Problem: find the strain along [0001] under uniaxial stress for which the density of NaCoO2 (R-3m) equals 5.283 g/cm³ within a tolerance of 0.007 g/cm³. Calculations use LDA in SIESTA. Consider only -4.5, -3, -1.5 and 0 %, since runs at any other setting are not possible here.

The run at −3 % returns 5.377 g/cm³. The current result is too high. It is known that stretching a crystal usually lowers its density. The search therefore moves to −1.5 %, which gives 5.330 g/cm³. A linear estimate based on the last two runs gives about 0.0 %. At 0 %, the nearest available setting, the result is 5.282 g/cm³. The result is within the tolerance of the target value, so no further run is needed. The search took three runs.